**Screening crystals that contain silver for a given bulk modulus**

The aim was to find, among 10 crystals that contain silver, a crystal whose bulk modulus is 12 GPa to within 3 GPa. Each candidate was calculated separately using PBEsol in VASP. The formation energy of each candidate is known from earlier calculations and is listed below.

\begin{tabular}{lrr}
\hline
candidate & structure & formation energy (eV/atom) \\
\hline
Cs2LiAgCl4 & P4mm & -1.5998 \\
BeAgSb & P6\_3mc & 0.1739 \\
ZnAg6Sn & Pmm2 & -0.0287 \\
KMnAgS2 & I-4m2 & -0.6100 \\
NaAgHgTe2 & P-4m2 & -0.2586 \\
TlAgSe2 & I-42d & -0.1493 \\
CsAg2I3 & Cmcm & -0.8267 \\
Ga2CuAgSe4 & I-4 & -0.4285 \\
AgPb & P4/nmm & 0.0551 \\
InNiAg & P3m1 & -0.0149 \\
\hline
\end{tabular}

As a guide, earlier results for crystals that contain silver suggest that a higher formation energy usually goes with a higher bulk modulus, and candidates are chosen on that basis. For the first candidate, TlAgSe2, the bulk modulus comes out as 50 GPa. Since the result is above the target, I chose a crystal with a lower formation energy, namely KMnAgS2 (−0.6100 eV/atom), which gave 34 GPa. That is too high, so the next candidate should have a lower formation energy: CsAg2I3, at −0.8267 eV/atom. It gave 11 GPa. That matches the target of 12 GPa, so this crystal is the one looked for.